Aim: find which of 10 crystals of space group Imma that contain oxygen reaches a density of states near the Fermi level of 0.51 states/eV per atom, give or take 0.02 states/eV per atom. Method PBEsol, program VASP, one crystal at a time. From earlier calculations I already have the volume per atom of each candidate:

| candidate | volume per atom (Å³) |
|---|---|
| Mg3SiO | 14.678 |
| YVO3 | 11.040 |
| SrRuO3 | 11.945 |
| LaCoO3 | 10.896 |
| RuPbO3 | 12.076 |
| LaFeO3 | 11.174 |
| CuSnO2 | 16.695 |
| Cd3SiO | 18.416 |
| SrNbO3 | 12.912 |
| Zn3SiO | 14.556 |

For crystals of space group Imma that contain oxygen, earlier results suggest that the density of states near the Fermi level is mostly lower where the volume per atom is larger. I pick candidates on that basis. The first crystal I calculate is YVO3, with a density of states near the Fermi level of 0.54 states/eV per atom. The result is too high. Next is LaFeO3, with a volume per atom of 11.174 Å³, which is larger. It gives 0.55 states/eV per atom. Against the rule of thumb, LaFeO3 takes me further from the target. The volume per atom alone does not decide it, and I go on. Since the value is too high, I pick SrRuO3, whose volume per atom is larger at 11.945 Å³. Result: 0.50 states/eV per atom. This is the crystal I was looking for, and the search ends after three runs.